Question: which of 9 crystals that contain gallium has a band gap of 1.96 eV, within 0.20 eV? The band gap is calculated with HSEsol in VASP, one candidate at a time. Before these calculations, all structures had been relaxed with r2SCAN.

The table lists the mean atomic mass of all candidates, known beforehand.

```
candidate    structure  mean atomic mass (u)
GaN          rock salt                 41.87
Al3Ga3PN5         P3m1                 32.59
GaIn2As3          Imm2                 87.35
Ga2O3             R-3c                 37.49
AlGa2In2P5         R3m                 55.09
Ga2SbAs           P3m1                 84.03
AlGaInBiSb4       Aem2                113.44
Al2Ga4As3P3         P1                 54.21
AlGaBN3           P3m1                 24.92
```

For crystals that contain gallium, earlier results indicate that the band gap is mostly smaller where the mean atomic mass is higher. The search uses this to decide which candidate to try.

First candidate: AlGaBN3, with 4.07 eV. This is too high. The next candidate is AlGa2In2P5, whose mean atomic mass is higher, at 55.09 u. It gives 1.57 eV. Linear estimate: a mean atomic mass of about 50.38 u. Nearest remaining candidate: Al2Ga4As3P3, with 54.21 u. Result: 2.00 eV. That matches 1.96 eV. Search done after three runs.